## Looking among crystals that contain aluminium for one with a given bulk modulus

The question is which of 11 crystals that contain aluminium has a bulk modulus of 80.61 GPa, within 4.00 GPa. The bulk modulus is calculated for one candidate at a time with PET-MAD-S 1.6 in UPET.

Here are the values of volume per atom for the candidates, all from earlier calculations:

```
candidate    structure  volume per atom (Å³)
Al6SbAs3N2        P3m1                  19.2
AlP          NiAs type                  16.0
Al4Cd2Se7S         R3m                  22.4
Al2CdSnSb4          Cm                  32.0
Al2Ga3Sb3N2       Imm2                  20.3
TiAl5            P-3m1                  16.2
TiAlMoC          P-3m1                  13.6
Al5RhW2         P4/mmm                  14.9
Al5In3P8          P3m1                  22.4
Al2CuAgSe4          Pc                  23.1
Al4GaP5            I-4                  20.5
```

Earlier results for crystals that contain aluminium show that those with a larger volume per atom mostly have a lower bulk modulus, which helps guide the choice of the next candidate.

The search begins with Al2CuAgSe4, for which the bulk modulus is 60.15 GPa. Being too low, this calls for a candidate with a volume per atom that is smaller. Al2Ga3Sb3N2, at 20.3 Å³, gives 75.31 GPa. Drawing a straight line through the two most recent results suggests a volume per atom near 19.3 Å³, so the next candidate is Al6SbAs3N2, with 19.2 Å³, which yields 81.99 GPa. That matches the target of 80.61 GPa, and the search ends after three runs.